We have 13 crystals that contain oxygen and want the one whose band gap is 2.45 eV, within 0.20 eV. Each candidate gets its own PBE+D4 calculation in VASP, one after another. The crystal structures were relaxed beforehand with PBEsol, and these calculations start from those structures.

Each candidate's mean atomic mass is already available, as listed here:

| candidate | structure | mean atomic mass (u) |
|---|---|---|
| MgZnCd2Hg2O6 | Cm | 68 |
| Mg2CdHg3O6 | R3 | 72 |
| SiO2 | P3_221 | 20 |
| CaSO4 | F-43m | 23 |
| Bi2TeO2 | I4/mmm | 116 |
| AlInO3 | P6_3/mmc | 38 |
| MgZn6CdO8 | Cm | 41 |
| TeO3 | R-3c | 44 |
| TlCu7O4 | C2/m | 59 |
| CaMgSi2O6 | R-3 | 22 |
| Ga2O3 | R-3c | 37 |
| CaMgC2O6 | R-3 | 18 |
| In2O3 | C2/m | 56 |

We lean on earlier results for crystals that contain oxygen here, which show that those with a higher mean atomic mass mostly have a smaller band gap.

The first candidate is TeO3, with a band gap of 1.36 eV. The value is too low. The next choice is therefore Ga2O3, which has a lower mean atomic mass of 37 u, and its result is 2.74 eV. Following a straight line through the last two results lands at a mean atomic mass near 38 u. AlInO3, at 38 u, is the nearest remaining match, and it gives 2.39 eV. So this is the crystal we were looking for.